The target is a density of 7.04 g/cm³ for SnPbSeS (R3m), within 0.01 g/cm³. The setting to vary is biaxial strain in the (0001) plane. Each run uses PBEsol in Quantum ESPRESSO. The settings at which a calculation may be performed are restricted to -1.6, -0.8, 0, +0.8 and +1.6 %.

The first result is 6.99 g/cm³. It comes from the run at 0 %.

So far the result was too low. It is known that stretching a crystal usually lowers its density. That pointed to -0.8 % as the next setting. The run gave 7.04 g/cm³.

The target is 7.04 g/cm³, and this is within the tolerance. We stop here.